# Setting the mean nearest-neighbour distance of CuBiTe2 (R-3m) by varying the pressure

For CuBiTe2 (R-3m), the pressure giving a mean nearest-neighbour distance of 2.8491 Å (within 0.0040 Å) is determined by a series of PBEsol runs in VASP. No settings other than 0, 1.5, 3 and 6 GPa were considered in the runs.

At 0 GPa, the first run yields 2.8733 Å. The result is too high, and pressure usually brings the atoms closer together. The next setting is therefore 1.5 GPa, for which 2.8497 Å is obtained. This result lies within the tolerance, so no further runs are made.